The task is to find the biaxial strain in the (0001) plane at which Ti4C3N (R-3m) has a mean nearest-neighbour distance of 2.1429 Å, within 0.0020 Å. Calculations with PBE in Quantum ESPRESSO provide the answer. For this task, you pick your runs from -0.75, 0, +0.75 and +1.5 % and from nothing else.

You start at 0 % and obtain 2.1388 Å.

So far the result is too low. We know that stretching a crystal usually moves its atoms apart. This tells us which side to search, and the next run uses +1.5 %, which gives 2.1549 Å.

Between 0 % and +1.5 % the value crosses the target, so +0.75 % comes next. It gives 2.1468 Å.

The target of 2.1429 Å lies between the results for 0 % and +0.75 %, which are neighbours among the available settings. Neither result falls within the tolerance, so the search ends without a match. The closest is +0.75 % with 2.1468 Å, and linear interpolation puts the target at about +0.38 %.